Which of the crystals of space group Imm2 that contain selenium reaches the wanted bulk modulus

The goal is to find, among 12 crystals of space group Imm2 that contain selenium, one with a bulk modulus of 65.2 GPa ± 0.8 GPa. Each candidate is calculated with Stillinger-Weber in LAMMPS 22 Jul 2025. The table lists the mean nearest-neighbour distance of each candidate, taken from earlier calculations.

| candidate | mean nearest-neighbour distance (Å) |
|---|---|
| Cd5Te2Se2S | 2.644 |
| Zn3TeSe2 | 2.494 |
| Zn7Se6S | 2.425 |
| Cd5Hg2Te6Se | 2.748 |
| Zn4CdTeSe4 | 2.500 |
| Hg5SeS4 | 2.544 |
| Cd2HgSe2S | 2.580 |
| Zn3Cd2TeSe4 | 2.532 |
| Hg3TeSeS | 2.621 |
| Hg5TeSeS3 | 2.585 |
| Hg7Se6S | 2.605 |
| Hg3SeS2 | 2.552 |

In earlier results for crystals of space group Imm2 that contain selenium, the bulk modulus is mostly lower where the mean nearest-neighbour distance is larger. The search relies on this within these crystals.

The search begins with Hg5TeSeS3, whose bulk modulus is 57.4 GPa. That is too low, so a crystal with a smaller mean nearest-neighbour distance comes next: Zn4CdTeSe4, with a mean nearest-neighbour distance of 2.500 Å. It gives 65.3 GPa. This crystal matches the target of 65.2 GPa, and the search ends after two runs.